I ask at which biaxial strain in the (100) plane the band gap of BaTiO3 (Amm2) reaches 2.74 eV, within 0.02 eV, and answer this with r2SCAN calculations in Quantum ESPRESSO. Before these calculations, I relaxed the crystal structures with a different method, PBEsol. I could only run calculations at -2, -1, 0, +1 and +2 %, so the answer is restricted to these settings.

At +2 %, the first calculation yields 2.89 eV. My first result, obtained at one limit of the settings, exceeded the target. With only one direction left to explore, I ran 0 % next and obtained 2.68 eV. The last two runs, joined by a straight line, put the target at roughly +0.6 %. At +1 %, the nearest available setting, I find 2.78 eV. I could not find a setting that reaches 2.74 eV within the tolerance. The neighbouring settings 0 % and +1 % bracket the target, yet both miss it. I report +1 % as the closest, at 2.78 eV, and a straight line between the two results crosses the target at roughly +0.6 %.